**Screening crystals of three elements for a target band gap**

The question is which of 14 crystals of three elements has a band gap of 1.885 eV, within 0.080 eV. The band gap is calculated for one candidate at a time, with LDA in GPAW 26.7.0. Before these calculations, the structures were relaxed with another method. That method was PBEsol. Before the search, the mean atomic mass is known for all candidates. Here are the values.

| candidate | mean atomic mass (u) |
|---|---|
| TiTa3Ru2 (P4/mmm) | 132 |
| SrTiO3 (I4/mcm) | 37 |
| Sc4ZnPb (P-6m2) | 75 |
| Si3GeO8 (Cmmm) | 24 |
| SiGeSn2 (Fmm2) | 85 |
| PtSeS (P2_1/c) | 102 |
| LuNiP (half-Heusler) | 88 |
| ScInN2 (R3m) | 47 |
| Zn3Te2S (I-4m2) | 81 |
| Hf5N5O2 (C2/m) | 83 |
| CeGa2Ir2 (I4/mmm) | 133 |
| Zr2HfC3 (Immm) | 66 |
| MgCrO4 (I4_1/amd) | 23 |
| HfSn3O8 (P2/m) | 55 |

We use a rule from earlier results for crystals of three elements. In these crystals, the band gap mostly falls as the mean atomic mass rises. So a higher mean atomic mass points to a smaller band gap.

1. The first candidate is Zr2HfC3. Its band gap comes out at 0.000 eV.
2. The result is too low. The search moves to a lower mean atomic mass. The next candidate is Si3GeO8, at 24 u. It yields 3.806 eV.
3. By a straight line through the last two results, the target lies near a mean atomic mass of 45 u. We take ScInN2, whose mean atomic mass of 47 u is closest among those left. It gives 1.285 eV.
4. A linear estimate suggests a mean atomic mass of about 42 u. No remaining candidate is closer to this than SrTiO3, at 37 u. The calculation gives 1.912 eV.

This value is close enough to 1.885 eV. The search is complete after four runs.